Searching crystals of space group P-3m1 that contain selenium for a target elastic constant C11

We search 10 crystals of space group P-3m1 that contain selenium for one with an elastic constant C11 of 93 GPa, within 1 GPa, and calculate each candidate in turn with PBE in the unnamed code.

The table below lists the formation energy of each candidate from earlier calculations.

| candidate | formation energy (eV/atom) |
|---|---|
| Cd2PbSe2S | −0.5086 |
| Mg2SnSe3 | −0.9339 |
| SnPb2Te2Se | −0.4174 |
| Hg2PbSe2S | −0.1835 |
| CdPb2Te2Se | −0.4176 |
| Zn2PbSe2S | −0.4287 |
| MgPb2Te2Se | −0.5918 |
| SnPb2Se3 | −0.5216 |
| Mg2PbSe2S | −1.0157 |
| Cd2SnSe3 | −0.4764 |

For crystals of space group P-3m1 that contain selenium, earlier results link a higher formation energy to a lower elastic constant C11 in most cases, and we pick candidates accordingly.

We begin with SnPb2Se3 and obtain an elastic constant C11 of 82 GPa. Too low, so we pick Mg2SnSe3, with a lower formation energy of −0.9339 eV/atom, and get 93 GPa. We reach the target with Mg2SnSe3 at 93 GPa, after two runs in all.